### Matching a target minimum direct gap among crystals of four elements

Target: a minimum direct gap of 0.99 eV, within 0.10 eV. Candidates: 11 crystals of four elements. Method: rev-vdW-DF2 in CP2K, one calculation per candidate. The mean atomic mass of each candidate is already known and is listed below.

```
candidate     structure  mean atomic mass (u)
ZrTiPb2O6          P4mm                 64.95
Bi2Sb2Te3Se3         Cm                128.12
TiPbSeC             R3m                 86.51
LiCSN               R3m                 16.25
K2CuAsCl6         Fm-3m                 42.94
Zn3TeSeS           Imm2                 72.46
GeSnSeS          P2_1/m                 75.59
WMoTe3S          Pmc2_1                115.77
NaAuH2S2             Pm                 47.68
Li2TaNbS6        Pmc2_1                 48.01
ScAl4InN6            Cm                 29.31
```

Earlier results for crystals of four elements show that those with a higher mean atomic mass mostly have a smaller minimum direct gap, which helps guide the choice. First up is LiCSN, which gives 4.73 eV. The result is above the target. Moving to a higher mean atomic mass, we try WMoTe3S (115.77 u), which gives 0.88 eV. Below target. Next is TiPbSeC, chosen for its lower mean atomic mass (86.51 u), and it gives 0.77 eV. Against the rule of thumb, TiPbSeC took the result further from the target. Clearly mean atomic mass is not the whole story, and we continue. Since the value falls short, we turn to GeSnSeS, with a lower mean atomic mass of 75.59 u. The result is 1.04 eV. This crystal fits the target, and the search ends here.